At which strain along [100] under uniaxial stress does the uniaxial stress of Ba3Ti2SnO9 (Cmmm) come to -7.526 GPa, within 0.700 GPa? Calculations with r2SCAN in the unnamed plane-wave code answer the question. A run is possible at -2.4, -1.2, +1.2 and +2.4 %, and at no setting in between or beyond.

The first run, at +2.4 %, gives 6.460 GPa. The current value is too high, and more stretching needs more tensile stress. The search therefore continues with +1.2 %, where it finds 3.319 GPa.

Drawing a straight line through the last two results, we expect the target at about -2.9 %. The run at -2.4 %, the nearest option, yields -7.176 GPa. That matches the target of -7.526 GPa within the tolerance, and the search ends after three runs.

The table below gives each run in the sequence in which it took place.

| strain (%) | uniaxial stress (GPa) |
|---|---|
| 2.4 | 6.460 |
| 1.2 | 3.319 |
| -2.4 | -7.176 |